The question is which of 15 crystals that contain zirconium has a band gap of 6.1 eV, within 0.2 eV. I calculated the band gap for one candidate at a time, with B3LYP in Quantum ESPRESSO. The crystal structures had been relaxed beforehand with PBEsol, a different method from the one used here. The candidates and their known mean atomic mass:

| candidate | structure | mean atomic mass (u) |
|---|---|---|
| Ba2ZrTiO6 | Fm-3m | 51 |
| BaZrO3 | I4/mcm | 55 |
| ZrO2 | P2_1/c | 41 |
| ZrTiSi2O8 | Pm | 27 |
| ZrO2 | rutile | 41 |
| BaSrZr2O6 | Pmm2 | 50 |
| ZrHfSi2O8 | Pm | 38 |
| BaZrO3 | cubic perovskite | 55 |
| BaSrZrTiO6 | Pmm2 | 46 |
| ZrO2 | fluorite | 41 |
| Ba2ZrTiO6 | P4mm | 51 |
| ZrC | zinc blende | 52 |
| Zr2SN2 | P-3m1 | 49 |
| ZrSiC2 | P6_3mc | 36 |
| ZrO2 | P4_2/nmc | 41 |

The choice was guided by earlier results for crystals that contain zirconium. In those, a higher mean atomic mass mostly came with a smaller band gap. The first candidate is BaZrO3 (cubic perovskite). Its band gap comes out as 5.1 eV. The result is below the target. I moved to a crystal with a lower mean atomic mass, BaSrZr2O6 with 50 u. It comes out at 5.2 eV. That is too low. So the next candidate has a lower mean atomic mass: BaSrZrTiO6, at 46 u. It gives 4.2 eV. The rule of thumb doesn't hold for BaSrZrTiO6. Its result moved away from the target, so mean atomic mass is not the whole story. Since the value is too low, the search moves to a lower mean atomic mass. For ZrSiC2, with 36 u, 2.0 eV is obtained. ZrSiC2 took the result further from the target. That shows the mean atomic mass is only a rough guide. Because the result is too low, ZrTiSi2O8 is calculated next, as its mean atomic mass of 27 u is lower. It gives 6.3 eV. This is the one. The search among the crystals stops here.